Searching crystals that contain rubidium for a chosen minimum direct gap

Calculations with r2SCAN in the unnamed plane-wave code are used to find which of 10 crystals that contain rubidium has a minimum direct gap of 4.9 eV. Candidates are taken one by one, and a deviation of up to 0.2 eV is accepted.

The candidates and their known mean atomic masses are as follows.

<table>
<tr><th>candidate</th><th>mean atomic mass (u)</th></tr>
<tr><td>RbKSn2O3 (R-3m)</td><td>58.6</td></tr>
<tr><td>CsRb4Ca2As3 (I4/mmm)</td><td>78.0</td></tr>
<tr><td>Rb5CuSe3 (P-62m)</td><td>80.9</td></tr>
<tr><td>RbKAs2F12 (P-1)</td><td>31.4</td></tr>
<tr><td>Rb2PtC2 (P-3m1)</td><td>78.0</td></tr>
<tr><td>RbNbO3 (P4mm)</td><td>45.3</td></tr>
<tr><td>RbPH2O4 (Fdd2)</td><td>22.8</td></tr>
<tr><td>Rb3Bi (Fm-3m)</td><td>116.3</td></tr>
<tr><td>RbKCl2 (P4/mmm)</td><td>48.9</td></tr>
<tr><td>Cs2RbPb3I9 (P-3m1)</td><td>141.0</td></tr>
</table>

Earlier results for crystals that contain rubidium show that those with a higher mean atomic mass mostly have a smaller minimum direct gap. This guides the choice of the next candidate. The first calculation, for RbKAs2F12, gives 6.6 eV. That is too high, so the next candidate has a higher mean atomic mass: RbKSn2O3, with 58.6 u. It gives 1.4 eV. A straight line through the last two results puts the target at a mean atomic mass of about 40.3 u. Of the remaining candidates, RbNbO3 comes nearest, with 45.3 u, and gives 3.1 eV. Given the rule of the search and the results of three runs, the wanted mean atomic mass should be between 31.4 u and 45.3 u. No candidate that has not yet been tried has a value in that span, so the search ends without a match. The best result was 6.6 eV, for RbKAs2F12.